Candidates are drawn from 13 crystals that contain cerium, and for each in turn the maximum zone-centre phonon frequency without LO shift is calculated with PET-OMat-S in UPET 0.3.1. The aim is a value of 255.90 cm⁻¹, within 10.00 cm⁻¹. For all candidates the mean atomic mass is available in advance:

```
candidate       structure  mean atomic mass (u)
CeFeCoGe2           I-4m2                  80.0
CeCo3Ag2           P6/mmm                  88.8
CeNi2SiGe            I4mm                  71.6
Ba2CeWS6           P4/mmm                  79.1
CeCuBi       half-Heusler                 137.5
CeCo2GeSn            I4mm                  89.9
CeFeNiSi             Cmcm                  70.7
LaCeFe2Ge2           P4mm                  89.3
Ce4MnFe3Si4         P-4m2                  74.6
BaCeNCl3             Ima2                  66.3
CeAg2As2            P-3m1                 101.1
LaCeRu2Sn2          P-6m2                 119.8
CeCrRu               Imma                  97.7
```

Earlier results for crystals that contain cerium show that those with a higher mean atomic mass mostly have a lower maximum zone-centre phonon frequency without LO shift. This guides the choice of candidate. Starting with BaCeNCl3, one obtains 607.60 cm⁻¹. The value lies above the target, so LaCeRu2Sn2, whose mean atomic mass of 119.8 u is higher, is calculated next, giving 194.85 cm⁻¹. With the result below the target, CeCrRu follows, having a mean atomic mass of 97.7 u, which is lower. Its result is 234.40 cm⁻¹. From the last two results, a linear estimate suggests a mean atomic mass of about 85.7 u. The remaining candidate nearest to this is CeCo3Ag2 (88.8 u), giving 254.23 cm⁻¹. The result falls within the tolerance of the target, so this is the crystal being sought.